At which strain along [110] under uniaxial stress does the density of SnO (P4/nmm) come to 6.917 g/cm³, within 0.007 g/cm³? Runs with HSE06+D3(BJ) in the unnamed plane-wave code were made to find out. Only the settings -3, -2, -1 and 0 % were available for the runs.

The first run, at 0 %, gave 6.775 g/cm³. Because stretching a crystal usually lowers its density and the value so far was too low, the setting -1 % was tried next. It gave 6.826 g/cm³.

A linear estimate from the last two runs put the target at about -2.8 %. The run was made at -3 %, the nearest available, and gave 6.919 g/cm³. This was close enough to 6.917 g/cm³, and the search was closed after three runs.

The runs were made in the following order.

\begin{tabular}{lr}
\hline
strain (\%) & density (g/cm³) \\
\hline
0 & 6.775 \\
-1 & 6.826 \\
-3 & 6.919 \\
\hline
\end{tabular}